CuAgS (P4/nmm): solving for the pressure at a given lattice parameter a

For CuAgS (P4/nmm), which pressure brings the lattice parameter a to 3.80 Å, within 0.01 Å? Each trial is a PBEsol calculation in VASP. The available settings are 0, 4, 8 and 12 GPa. There are no runs at any other setting.

At 0 GPa, the result is 3.91 Å.

The value so far is too high. Since pressure usually shortens the lattice parameters, the next setting to try is 8 GPa, on the side that this points to. It gives 3.80 Å.

That is close enough to 3.80 Å, within the tolerance, so the search ends after two runs.